Searching crystals of four elements for a target effective hole mass

We search 14 crystals of four elements for an effective hole mass of 0.547 mₑ within 0.100 mₑ, calculating each candidate separately with r2SCAN in the unnamed plane-wave code.

Earlier calculations supply these values of the band gap for the candidates:

| candidate | band gap (eV) |
|---|---|
| Zr3TiNi4Ge4 (P-43m) | 0.779 |
| Sc2AlGaN4 (Cm) | 1.411 |
| Mg3ZrSn2O9 (P-3m1) | 2.097 |
| CaHfAl2O6 (R32) | 4.562 |
| Sc4AlBN6 (P3m1) | 2.179 |
| SiSn2PbO8 (Cmmm) | 0.884 |
| Mg2GaAgTe4 (I-42m) | 1.730 |
| ScAlGa2O6 (R3) | 4.782 |
| SiGeSn2O8 (Imm2) | 2.562 |
| AlGa2InSb4 (Pmm2) | 0.545 |
| Zn2Cd3Se2S3 (R3m) | 1.214 |
| Zr2HfSiO8 (Pm) | 3.377 |
| NaHf2BiO6 (R3) | 3.724 |
| Mg2PbSe2S (P-3m1) | 1.390 |

In earlier results, crystals of four elements whose band gap is larger mostly show an effective hole mass that is larger. The choice of candidates relies on this.

The search begins with AlGa2InSb4, which gives 0.087 mₑ.

Too low, so we choose SiSn2PbO8, whose band gap is larger at 0.884 eV. Its result is 1.700 mₑ.

The last two results, joined by a straight line, point to a band gap of about 0.642 eV. Of the candidates left, Zr3TiNi4Ge4 lies closest with 0.779 eV. It gives 0.598 mₑ.

This crystal reaches the target of 0.547 mₑ within the tolerance, and the search stops.